Among 10 sheets that contain selenium, the crystal with an in-plane Young's modulus of 46.41 N/m, within 3.00 N/m, was searched for by calculating candidates individually with MACE-MPA-0+D3(BJ) in MACE. For reference, the previously calculated mean nearest-neighbour distance of each candidate is given in the table.

```
candidate,mean nearest-neighbour distance (Å)
ScSbTeSe2,2.809
InSbTeSe2,2.825
InSe,2.667
Bi2Se3,2.905
GaSe,2.464
WSe2,2.543
GaInSe2,2.533
SbAsTeSe2,2.778
BiSbTeSe2,2.906
WMoSe4,2.532
```

Among sheets that contain selenium, earlier results show that a larger mean nearest-neighbour distance generally goes with a lower in-plane Young's modulus. This trend guided the choice of candidates.

1. The first candidate, WSe2, gave an in-plane Young's modulus of 120.36 N/m.
2. Since the value was too high, BiSbTeSe2 was calculated next, its mean nearest-neighbour distance of 2.906 Å being larger. The result was 44.20 N/m.

This crystal thus satisfies the target of 46.41 N/m and concludes the search.